Our task is to find the share of Nb replaced by V at which NbC (rock salt) has a lattice parameter a of 3.113 Å, within 0.010 Å. We shall do this by running PBEsol calculations in Quantum ESPRESSO. We are limited to a fixed set of settings here, namely 0, 33.3, 66.7 and 100 %, so no other values can be chosen.

A first run at 100 % returns 2.908 Å. Because the first run was already at an extreme setting and came out too low, only settings in the other direction remain. We therefore move to 66.7 %, which gives 2.995 Å. The last two runs define a straight line, which crosses the target near 22 %. The closest setting on offer is 33.3 %. It gives 3.075 Å. That step was in the right direction but fell short, so we continue to 0 %, which gives 3.145 Å. Between the neighbouring settings 0 % and 33.3 %, the result passes the target of 3.113 Å, yet neither lands within the tolerance. The search therefore ends without a match. The nearest result is 3.145 Å, for 0 %, and interpolating in a straight line puts the target at about 15 %.